Out of 11 crystals of four elements, the aim was to find one with a Debye temperature of 226 K, allowing 10 K. Candidates were calculated one after another with MACE-MPA-0 in MACE. The table below lists the mean nearest-neighbour distance of each candidate, taken from earlier calculations.

```json
[
  {"candidate": "Ta2NbCo12W", "structure": "I4/mmm", "mean nearest-neighbour distance (Å)": 2.55},
  {"candidate": "Hf4Al6AgAu", "structure": "C2/m", "mean nearest-neighbour distance (Å)": 2.78},
  {"candidate": "TaAlMoC", "structure": "P-6m2", "mean nearest-neighbour distance (Å)": 2.31},
  {"candidate": "Zr4Zn3SnO12", "structure": "Im-3", "mean nearest-neighbour distance (Å)": 2.12},
  {"candidate": "Al2GaP2N", "structure": "P3m1", "mean nearest-neighbour distance (Å)": 2.14},
  {"candidate": "Ti2Nb2CN3", "structure": "I4/mmm", "mean nearest-neighbour distance (Å)": 2.15},
  {"candidate": "Al5AsP3N", "structure": "R3m", "mean nearest-neighbour distance (Å)": 2.24},
  {"candidate": "BaSrCd4As4", "structure": "P-3m1", "mean nearest-neighbour distance (Å)": 2.87},
  {"candidate": "Al5InAs5P", "structure": "Cm", "mean nearest-neighbour distance (Å)": 2.46},
  {"candidate": "Ba4Hf3NbO12", "structure": "Im-3m", "mean nearest-neighbour distance (Å)": 2.26},
  {"candidate": "AlGaB2N4", "structure": "Cm", "mean nearest-neighbour distance (Å)": 1.67}
]
```

For crystals of four elements, earlier results indicated that a larger mean nearest-neighbour distance mostly went with a lower Debye temperature. We used this to choose among the candidates. The search started with TaAlMoC. Its Debye temperature was 445 K. Since the last result was too high, a candidate with a larger mean nearest-neighbour distance was taken. For Hf4Al6AgAu (2.78 Å), 378 K was obtained. Being too high, the result led to the choice of BaSrCd4As4, a crystal with a larger mean nearest-neighbour distance of 2.87 Å, which yielded 226 K. With the value inside the tolerance around the target of 226 K, this crystal was the answer, found after three runs.